The task is to find, among 11 crystals of three elements, one whose shear modulus equals 78.64 GPa within 3.00 GPa. Each candidate is calculated in turn with MACE 0.3.16 at the MACE-MPA-0+D3(BJ) level.

The formation energy of each candidate is known from earlier calculations and is listed in the following table.

| candidate | formation energy (eV/atom) |
|---|---|
| Cd4HgTe5 (Cm) | -0.30 |
| ZrHfO4 (I-4m2) | -3.64 |
| ZrZnO3 (R3c) | -2.70 |
| ZrSnS4 (P2/m) | -1.05 |
| CaMg2I6 (C2/m) | -1.59 |
| Ga2TeSe (P3m1) | -0.44 |
| PaYO4 (I4_1/amd) | -3.96 |
| ScGaO3 (R3c) | -2.89 |
| Si3Ge3N8 (R3) | -0.64 |
| CdHg4S5 (I-4m2) | -0.30 |
| Al6SbAs5 (P3m1) | -0.35 |

Earlier results for crystals of three elements show that a higher formation energy mostly goes with a lower shear modulus. This is used to guide the choice of candidates.

1. The first candidate is CdHg4S5, and its shear modulus comes out as 12.77 GPa.
2. The value falls short of the target. Next, ScGaO3 is chosen for its lower formation energy (-2.89 eV/atom), and 78.51 GPa is obtained.

The crystal looked for is thus identified, its result matching the target of 78.64 GPa.